We searched 16 crystals that contain vanadium for a density of 7.9 g/cm³ within 0.3 g/cm³, running PBE in GPAW on one candidate at a time.

For guidance, the mean atomic mass was already available for every candidate, as listed.

```
candidate     structure  mean atomic mass (u)
NbVC2              R-3m                    42
Ta3V               Cmmm                   148
TaVC2              R-3m                    64
VNiSb      half-Heusler                    77
V2O3               R-3m                    30
VB                 Cmcm                    31
VAu2CS            P-6m2                    98
VSnH              P-6m2                    57
NbV2Si6            C222                    40
ScV2IN2           P-6m2                    50
HfV3O8             P2/m                    38
V2S5             I4/mmm                    37
VGa2             P6/mmm                    63
Ti3Nb2VN6          Amm2                    39
HfVO4             P-4m2                    49
Nb3V3GeSn          Pmm2                    78
```

Among crystals that contain vanadium, earlier results had shown that the density was mostly higher where the mean atomic mass was higher. We used this to pick candidates.

We started with ScV2IN2, which gave 5.9 g/cm³. Since the result was too low, we chose VNiSb, with a higher mean atomic mass of 77 u. It gave 7.5 g/cm³. The linear estimate pointed to a mean atomic mass of about 84 u. Among the remaining candidates, Nb3V3GeSn was nearest with 78 u, and it gave 7.9 g/cm³. This crystal was the one sought, which ended the search.